LiTaO3 (R-3c): finding the right biaxial strain in the (0001) plane for a target density

What biaxial strain in the (0001) plane puts the density of LiTaO3 (R-3c) at 7.09 g/cm³? Within 0.02 g/cm³ is good enough. We try settings one by one with PBEsol in VASP 6.6.1. Runs are possible at 0, +1.5, +3 and +4.5 %. That's the full list.

First run: 0 %. Result: 7.37 g/cm³.

Our value is too high. Because stretching a crystal usually lowers its density, the next step is +1.5 %. It gives 7.23 g/cm³.

Draw a straight line through the last two runs. It hits the target at about +3.0 %. The nearest setting we can use is +3 %. There we get 7.09 g/cm³.

Close enough to 7.09 g/cm³. We can stop.